To find a crystal among 11 films with (001) faces that contain aluminium with a surface energy of 0.95 J/m² (within 0.03 J/m²), I calculated candidates one at a time using EAM in LAMMPS.

For each candidate, the mean nearest-neighbour distance is available from earlier calculations:

```
candidate     crystal structure    film  mean nearest-neighbour distance (Å)
Al4Ni(001)                 I4/m   9.7 Å                               2.6030
Ti2AlCu(001)             P2_1/m   7.5 Å                               2.6411
Al2Cu3(001)                C2/m   4.3 Å                               2.4812
Al2CoNi(001)               Cmcm   8.2 Å                               2.4290
Al4Ni3(001)                C2/m  13.6 Å                               2.3930
AlNi(001)                 P2_13   6.9 Å                               2.3992
Al3Ag(001)                 C2/m  14.4 Å                               2.8298
Al5Ni(001)                 P2/m   6.5 Å                               2.6200
AlCu3(001)                 Pmmn   9.1 Å                               2.5067
Al(001)                     fcc  22.2 Å                               2.8398
AlCu(001)                  C2/m  21.6 Å                               2.5643
```

Going by earlier results for films with (001) faces that contain aluminium, those with a larger mean nearest-neighbour distance mostly have a lower surface energy. This guides which one to try.

I began with AlCu(001) and got a surface energy of 1.53 J/m².

To bring the value down, Al3Ag(001) is next, as its mean nearest-neighbour distance is larger (2.8298 Å). The result is 1.03 J/m².

Too high. Moving to a larger mean nearest-neighbour distance, the next candidate is Al(001) at 2.8398 Å, giving 0.94 J/m².

With that, the search is over, since this crystal meets the target within tolerance.